**Finding the pressure that gives Au (fcc) a set elastic constant C11**

The task: find the pressure that gives Au (fcc) an elastic constant C11 of 204 GPa, within 2 GPa. We calculate with PET-OMAD-S in UPET 0.3.1. The runs exist for 0, 1.5, 3, 4.5 and 6 GPa, and for no other settings.

The first run, at 0 GPa, gives 177 GPa. With the first run placed at the extreme end of the range and its result too low, the search could only move in one direction. 1.5 GPa was therefore tried next, giving 185 GPa.

The linear estimate from the last two runs is about 5.1 GPa. The nearest setting we can use is 4.5 GPa. The result is 205 GPa. This is close enough. We end the search here.